## Searching crystals that contain silicon for a target effective hole mass

This section describes a search over 14 crystals that contain silicon. The target is an effective hole mass of 1.58 mₑ, with a tolerance of 0.08 mₑ, and each effective hole mass is computed with r2SCAN in VASP, one candidate at a time.

From earlier calculations, the minimum direct gap of each candidate is already known. The values are listed below.

| candidate | structure | minimum direct gap (eV) |
|---|---|---|
| Zr2Si3C5 | P3m1 | 1.13 |
| TiSiO4 | Pmn2_1 | 2.03 |
| Si5Sn | Imm2 | 0.78 |
| Si3SnO8 | C2/m | 4.29 |
| Ti2SiGeO8 | Immm | 1.63 |
| SiGe9 | Imm2 | 0.66 |
| ZrSiO4 | P2_12_12 | 3.74 |
| Zr2HfSiO8 | Pm | 3.35 |
| HfSiO4 | R-3m | 2.20 |
| Hf2Si2SO7 | Cm | 4.24 |
| Si5PbC6 | P31m | 2.93 |
| Cu2SiSe3 | Cc | 0.69 |
| NbAlSiGeO8 | I-4m2 | 4.17 |
| Al2SiO5 | Pnma | 6.14 |

Earlier results suggest a useful rule for crystals that contain silicon: those with a larger minimum direct gap mostly have a larger effective hole mass. The search followed this rule. First we calculate Si5PbC6 and obtain 0.62 mₑ. Too low, so we move to a larger minimum direct gap. The candidate Hf2Si2SO7 has 4.24 eV and gives 1.52 mₑ. This crystal therefore meets the requirement, which completes the search after two runs.